Among 12 crystals of space group Cm, find one with a minimum direct gap of 1.382 eV (tolerance 0.060 eV). Calculations: PBE+D3(BJ) in GPAW, one candidate per run. Relaxation was done separately, with PBEsol. For all candidates the mean atomic mass is known already:

| candidate | mean atomic mass (u) |
|---|---|
| Ga5InN6 | 45.6 |
| Ga2In4As3P3 | 76.4 |
| Al5As2P3 | 37.8 |
| AlGaS3 | 38.6 |
| Al6Sb3As2P | 59.0 |
| Ga2AsP | 61.3 |
| MgZnCd2S4 | 55.3 |
| Zn3CdHg2Te6 | 122.9 |
| In2SiGeO7 | 40.2 |
| MgZnCd2Te4 | 103.1 |
| Ga4In2AsP5 | 61.5 |
| MgZnCd2Se4 | 78.8 |

Earlier results for crystals of space group Cm show that a higher mean atomic mass mostly goes with a smaller minimum direct gap, which guides the choice here. First candidate MgZnCd2Se4, result 1.088 eV. Too low. A lower mean atomic mass should help, so the next candidate is Ga4In2AsP5, with a mean atomic mass of 61.5 u. It gives 0.614 eV. Ga4In2AsP5 breaks the rule of thumb and moves away from the target. The mean atomic mass isn't everything. As the value fell short of the target, Al5As2P3, whose mean atomic mass is lower at 37.8 u, was calculated next and gave 1.829 eV. A linear estimate from the last two points gives a mean atomic mass of about 46.5 u. Ga5InN6 (45.6 u) is nearest and gives 1.361 eV. This crystal fits, so the search stops.